**Density of NdFeNi4 (P-6m2) as a function of pressure**

Question: at which pressure does the density of NdFeNi4 (P-6m2) reach 9.19 g/cm³, within 0.03 g/cm³? The answer is obtained from PBEsol calculations in VASP. Calculations are available only at 0, 4, 8 and 12 GPa.

The first run, at 0 GPa, gives 8.97 g/cm³.

It is known that pressure raises the density. As the value so far is too low, the search continued with 4 GPa. The result was 9.21 g/cm³.

This meets the target within the tolerance. No further runs were made.

An interpolated estimate of the setting for exactly 9.19 g/cm³ is 3.67 GPa.